Out of 13 crystals of space group R3m that contain sulfur, we want the one with an elastic constant C12 of 31.7 GPa within 1.0 GPa. The elastic constant C12 comes from Stillinger-Weber calculations in LAMMPS, done candidate by candidate.

Before starting, it helps to have the mean nearest-neighbour distance of each candidate at hand. These values come from earlier calculations:

```json
[
  {"candidate": "Zn4CdTeS4", "mean nearest-neighbour distance (Å)": 2.40},
  {"candidate": "ZnHg4S5", "mean nearest-neighbour distance (Å)": 2.47},
  {"candidate": "Zn2SeS", "mean nearest-neighbour distance (Å)": 2.38},
  {"candidate": "Cd2Hg3Se2S3", "mean nearest-neighbour distance (Å)": 2.56},
  {"candidate": "Zn3CdSe3S", "mean nearest-neighbour distance (Å)": 2.43},
  {"candidate": "Hg2SeS", "mean nearest-neighbour distance (Å)": 2.56},
  {"candidate": "ZnS", "mean nearest-neighbour distance (Å)": 2.34},
  {"candidate": "Cd3Hg2SeS4", "mean nearest-neighbour distance (Å)": 2.54},
  {"candidate": "Zn5Hg2SeS6", "mean nearest-neighbour distance (Å)": 2.38},
  {"candidate": "Zn3Cd2Se4S", "mean nearest-neighbour distance (Å)": 2.46},
  {"candidate": "Cd3Hg2Se3S2", "mean nearest-neighbour distance (Å)": 2.57},
  {"candidate": "Cd2SeS", "mean nearest-neighbour distance (Å)": 2.55},
  {"candidate": "Cd8Te3Se4S", "mean nearest-neighbour distance (Å)": 2.63}
]
```

To pick candidates we lean on earlier results for crystals of space group R3m that contain sulfur: those with a larger mean nearest-neighbour distance mostly have a lower elastic constant C12.

We start with Cd2Hg3Se2S3, which gives 40.7 GPa. To bring the value down we choose a larger mean nearest-neighbour distance: Cd8Te3Se4S has 2.63 Å and gives 31.6 GPa. Target reached: Cd8Te3Se4S comes out at 31.6 GPa, close enough to 31.7 GPa.